### Locating the target volume per atom in a screen of crystals that contain palladium

Goal: find which of 10 crystals that contain palladium has a volume per atom of 13.56 Å³, within 0.30 Å³. Candidates are calculated one at a time with PBEsol in VASP. The mean atomic mass of each candidate is already known:

```
candidate            mean atomic mass (u)
FeCo6Pd (Pmm2)                       64.5
FeNi2Pd (P4/mmm)                     69.9
MnFe5Co2Pd2 (Amm2)                   66.5
Al2PdPt (P4/mmm)                     88.9
RbInPdO3 (Imm2)                      59.1
NbPdSe (P2_13)                       92.8
Au3Pd2Si3Sb2 (P2/m)                 113.2
FePd3 (P4/mmm)                       93.8
HfNi2PdGe2 (P4mm)                    91.3
Fe2Ni4PdPt (Pmmm)                    81.0
```

In earlier results for crystals that contain palladium, the volume per atom is mostly larger where the mean atomic mass is higher. This is used to pick candidates. Starting with Al2PdPt, we obtain a volume per atom of 14.20 Å³. The result is above the target, so the next candidate has a lower mean atomic mass. FeNi2Pd, at 69.9 u, gives 11.79 Å³. The last two results, joined by a straight line, point to a mean atomic mass near 83.9 u. Among those left, Fe2Ni4PdPt at 81.0 u is closest, and it gives 11.87 Å³. The search has ended without a match. The results so far and the search rule put the wanted mean atomic mass between 81.0 u and 88.9 u, but no untried candidate falls in that range. The closest result came from Al2PdPt, with 14.20 Å³.